At which biaxial strain in the (100) plane does the minimum optical phonon frequency of TiSi (Cmmm) come to 160.61 cm⁻¹, within 1.00 cm⁻¹? This is found out here by a series of calculations with PBEsol, carried out in VASP 6.6.1. Calculations can be run only at the following settings: -0.5, 0, +0.5 and +1 %.

The first run is made at 0 %, and a value of 151.84 cm⁻¹ is obtained. So far the value is too low. One run is not enough to show which way to go, so the calculation is repeated at +0.5 %, giving 142.68 cm⁻¹. If a straight line is drawn through the last two results, the target is reached at about -0.48 %. The run is made at the nearest available setting, -0.5 %, and gives 161.11 cm⁻¹. This is within the tolerance, so the search is complete.